The question is at which strain along [0001] under uniaxial stress the volume per atom of YAlO3 (R32) reaches 11.350 Å³, within 0.008 Å³. I answered it with MACE-MPA-0+D3(BJ) calculations in MACE. We can only run the calculations at -3, -2, -1 and 0 %.

Run one, at 0 %: 11.509 Å³.

The value so far is too high. Since stretching a crystal usually gives it more volume, the next run was -1 %, which gave 11.455 Å³.

From a straight line through the last two points, the target falls at about -2.9 %. At -3 %, the nearest setting, the result is 11.348 Å³.

The result is within the tolerance. The search is finished after three runs.